# Selecting among films with (100) faces by ionisation energy

Which of 9 films with (100) faces has an ionisation energy of 7.6 eV, within 0.2 eV? Calculations in VASP with PBEsol answer this, one candidate after another. The structures used here were not relaxed with the same method. Their relaxation had been done with PBE.

Earlier calculations give the band gap of each candidate. The table lists them.

| candidate | crystal structure | film | band gap (eV) |
|---|---|---|---|
| AlGaO3(100) | C2/m | 11.9 Å | 3.0 |
| BiF3(100) | Pnma | 9.8 Å | 4.4 |
| AlGa2SbAs2(100) | Imm2 | 8.4 Å | 0.7 |
| ZnCd2Se3(100) | I-4m2 | 8.5 Å | 1.4 |
| SrCaH4(100) | Pmn2_1 | 9.3 Å | 3.0 |
| La4Se3N2(100) | Pnnm | 14.4 Å | 0.6 |
| Si4Ge(100) | C2/m | 16.9 Å, H-capped | 0.8 |
| RbCuTe(100) | P4/nmm | 4.7 Å | 0.5 |
| Mg6SiGeSn(100) | Imm2 | 4.6 Å | 0.5 |

Earlier results for films with (100) faces show a pattern. Those with a larger band gap mostly have a higher ionisation energy. This guides our choice among them. The first candidate is SrCaH4(100). Its ionisation energy comes out at 4.3 eV. The value is too low. We therefore choose a crystal with a larger band gap. That crystal is BiF3(100), with 4.4 eV. It gives 7.7 eV. This is within the tolerance of the target. This crystal is the one we were looking for.